This entry records the search for the shear strain between [11-20] and [0001] at which the mean nearest-neighbour distance of AlSb (wurtzite) reaches 2.6924 Å, within 0.0006 Å. Each run is a PBE calculation performed in CP2K. Calculations are available only at the following settings: 0, +1.5, +3 and +4.5 %.

The initial setting is +1.5 %, and the corresponding result is 2.6961 Å.

The value is too high, and one run alone does not indicate how the setting should change. A second calculation at 0 % yields 2.7002 Å.

A straight line through the last two runs reaches the target at about +2.9 %. The nearest available setting is +3 %, which gives 2.6922 Å.

With this result inside the tolerance, the search is complete after three runs.